**The volume per atom of SiC (P6_3mc) as a function of biaxial strain in the (0001) plane**

At which biaxial strain in the (0001) plane does the volume per atom of SiC (P6_3mc) reach 10.256 Å³, within 0.030 Å³? We answer this with r2SCAN calculations in GPAW. The choice of settings is limited to -1.5, -0.75, 0, +0.75 and +1.5 %.

A first run at 0 % returns 10.394 Å³. It is known that stretching a crystal usually gives it more volume. The value so far is too high, so the next run uses −0.75 %, with a result of 10.252 Å³. This meets the target of 10.256 Å³ within the tolerance, and the search stops.